**Finding the biaxial strain in the (111) plane at which HgSe (zinc blende) reaches a target in-plane stress**

I looked for the biaxial strain in the (111) plane that brings the in-plane stress of HgSe (zinc blende) to -2.1 GPa, within 0.2 GPa, using PBEsol in GPAW 26.7.0 and trying one setting after another. Runs are possible only at -2.4, -1.2, +1.2 and +2.4 %, so that is the set of settings to choose from.

To begin with I tried +1.2 %, which gave 1.0 GPa. Since the value was too high and more stretching needs more tensile stress, the sensible next step was -1.2 %. It gave -1.0 GPa. The last two runs, joined by a straight line, point to about -2.5 %. I ran the nearest setting available, -2.4 %, which came out at -2.0 GPa. Since this lies within the tolerance, the search was complete after three runs.